**Matching a required maximum zone-centre phonon frequency without LO shift within a set of crystals of space group R3m**

We are looking for a maximum zone-centre phonon frequency without LO shift of 350.9 cm⁻¹, within 20.0 cm⁻¹, among 16 crystals of space group R3m. The maximum zone-centre phonon frequency without LO shift is calculated for one crystal at a time, with MACE-MPA-0+D3(BJ) in MACE. From earlier calculations we already know the bulk modulus of every candidate:

| candidate | bulk modulus (GPa) |
|---|---|
| Ga2In3As3P2 | 64.1 |
| In5Sb2As3 | 49.3 |
| Mg5Zn3Se8 | 74.0 |
| BiSbSe3 | 35.8 |
| GaTlTeSe | 27.6 |
| MnCdSe2 | 44.1 |
| Al3Ga2As3P2 | 87.0 |
| ScSb3Te5S | 36.0 |
| Ga3BP4 | 95.2 |
| Al2Ga2InSb5 | 53.4 |
| In5SbAs4 | 53.2 |
| Al2SeS | 36.5 |
| Cd2PbI6 | 14.6 |
| Bi3Sb5 | 30.2 |
| YSc3GaN5 | 197.7 |
| MoTeSe | 53.1 |

For crystals of space group R3m, earlier results show the bulk modulus and the maximum zone-centre phonon frequency without LO shift mostly rising together, so a higher bulk modulus suggests a higher maximum zone-centre phonon frequency without LO shift. That guides our choice. Starting with GaTlTeSe, we get 230.2 cm⁻¹. Since the result is too low, Ga2In3As3P2 comes next. Its bulk modulus of 64.1 GPa is higher. The calculation gives 351.2 cm⁻¹. So this crystal is the one we were looking for.